For ScAs (rock salt), the pressure is varied until the bulk modulus is 128.76 GPa within 3.00 GPa. All runs use PET-OMAD-S in UPET. No settings other than 0, 5, 10 and 15 GPa are available for runs.

A first run at 0 GPa yields 89.02 GPa. The result of the first run, made at an end of the range, is too low. Only settings on one side are left, and 5 GPa comes next, giving 102.67 GPa. A linear estimate through the last two results gives about 14.6 GPa. Nearest available is 15 GPa: 149.10 GPa. The last two runs, joined by a straight line, put the target at about 10.6 GPa. The run at 10 GPa, nearest available, gives 128.01 GPa. That is close enough to the target, so the search stops here.